### Finding a given ionisation energy among films with (100) faces

Candidates: 8 films with (100) faces. Target ionisation energy 6.1 eV ± 0.1 eV. One calculation per candidate, PBEsol, Quantum ESPRESSO.

Band gap for each candidate, from earlier calculations:

\begin{tabular}{lrrr}
\hline
candidate & crystal structure & film & band gap (eV) \\
\hline
Si3Ge2Sn(100) & Imm2 & 8.0 Å, H-capped & 0.81 \\
GaIn2SbAs2(100) & Imm2 & 8.6 Å & 0.94 \\
PbCl2(100) & Pnma & 15.1 Å & 2.83 \\
SiO2(100) & P4\_32\_12 & 7.6 Å & 5.65 \\
Zn2SeS(100) & Pmn2\_1 & 3.9 Å & 2.95 \\
AlNO4(100) & P2\_1 & 3.9 Å & 5.13 \\
Ga5SbAs2P2(100) & I-4m2 & 4.0 Å & 0.75 \\
Al2GaN3(100) & Cmc2\_1 & 4.7 Å & 1.82 \\
\hline
\end{tabular}

Guide for the search: in earlier results for films with (100) faces, ionisation energy mostly rises with band gap, a larger band gap going with a higher ionisation energy. Began with GaIn2SbAs2(100), which gives 4.9 eV. To bring the result up, PbCl2(100) is calculated next, with a larger band gap of 2.83 eV. It gives 5.7 eV. This is too low, so the next candidate has a larger band gap: Zn2SeS(100), with 2.95 eV. It gives 6.1 eV. This crystal fits. No further candidates checked.